# Finding the shear strain between [010] and [100] that gives CsRbPdIBr5 (Imm2) a target minimum direct gap

Task: find the shear strain between [010] and [100] at which the minimum direct gap of CsRbPdIBr5 (Imm2) reaches 0.47 eV, within 0.01 eV. Each run calculates the minimum direct gap with r2SCAN in VASP. Calculations can be run at 0, +1.5, +3 and +4.5 % and at no other settings.

The search starts at 0 % with a result of 0.54 eV. The value from the first run, made at an end of the range, is too high. The settings left all lie on one side. The next run uses +1.5 % and yields 0.50 eV. A straight line through the last two runs reaches the target at about +2.6 %. The nearest available setting, +3 %, gives 0.47 eV. The tolerance is met, which completes the search after three runs.

The table below lists all runs described above, in the order in which they were made.

| strain (%) | minimum direct gap (eV) |
|---|---|
| 0 | 0.54 |
| 1.5 | 0.50 |
| 3 | 0.47 |